At what strain along [100] under uniaxial stress does the volume per atom of MnCdS2 (Cm) reach 22.90 Å³, within 0.01 Å³? Calculations with PBEsol in Quantum ESPRESSO 7.5 were used to find out. Bear in mind that we can only look at 0, +0.8, +1.6 and +2.4 %, since those are the settings for which runs can be done here.

The first run, at 0 %, gives 22.81 Å³.

The value so far is too low. Since stretching a crystal usually gives it more volume, the next setting to try is +1.6 %, which gives 22.90 Å³.

At +1.6 % the result is 22.90 Å³, close enough to 22.90 Å³. The search took two runs.